# Tuning the transverse strain of MgAl4CuO8 (F-43m) by strain along [001] under uniaxial stress

The aim of this series is to determine at which strain along [001] under uniaxial stress the transverse strain of MgAl4CuO8 (F-43m) reaches -0.38 %, within 0.08 %. Calculations with PBEsol in VASP are used to answer this. Only the settings -2, -1, +1 and +2 % are open to calculation in the present work.

The initial run was made at +2 % and produced -0.80 %. Because a crystal that is stretched in one direction usually shrinks across it, a value that is too low indicates which side of the range to pursue. The run at -1 % was chosen on that basis and yields 0.41 %.

On a straight-line estimate through the last two results, the target lies at about +1.0 %. The next run was therefore made at +1 %, the nearest possible setting, and gave -0.40 %. This lies within the tolerance of the target, and the search is concluded after three runs.